For MoSe2 (single layer), the biaxial strain in its plane required for an electron affinity of 3.75 eV within 0.01 eV is located by successive PBE runs in ABINIT 10.8.3. Calculations are available only at the following settings: -1, -0.5, 0, +0.5 and +1 %.

The first setting, 0 %, yields 3.90 eV.

Too high. To determine the trend, a second run is made at +1 %, yielding 4.04 eV.

Taking the last two results as linear gives about −1.07 % for the target. The nearest available setting is −1 %, with 3.75 eV.

This meets the target of 3.75 eV within tolerance, and the search stops.